### Determination of the biaxial strain in the (001) plane at which InP (zinc blende) attains a prescribed band gap

At which biaxial strain in the (001) plane does the band gap of InP (zinc blende) come to 1.208 eV, within 0.010 eV? Calculations with HSE06, carried out in PySCF 2.15.1, are used to answer this. The crystal structures had been relaxed with PBEsol before these calculations. The settings for which runs can be made are limited to -2, -1, 0, +1 and +2 %. Values between or beyond these cannot be calculated.

The search begins at 0 %, where the result is 1.340 eV.

The result lies above the target, and one run alone does not indicate the direction of change. A second run at -2 % gives 1.367 eV.

The result moved away from the target. The next run is therefore made at +2 %, on the other side, and gives 1.087 eV.

As the target lies between the results at 0 % and +2 %, a setting between them, +1 %, is tried next. It gives 1.212 eV.

The target is thus met within the tolerance, and the search concludes after four runs.

By interpolation between the runs, a value of exactly 1.208 eV corresponds to about +1.03 %.